We want the volume per atom of PdPtSi2 (Pmn2_1) to be 15.27 Å³, within 0.01 Å³. The question is which strain along [010] under uniaxial stress gives this. Calculations with PBE in VASP answer it. Calculations are available only at -1, 0, +1 and +2 %.

The first run is at +2 %. It gives 15.32 Å³. We have a value that is too high. It is known that stretching a crystal usually gives it more volume. This points to 0 % as the next setting. That run gives 15.21 Å³.

A linear estimate from the last two runs gives about +1.1 %. The nearest available setting is +1 %. There we get 15.27 Å³. That is within the tolerance, and no further run is needed.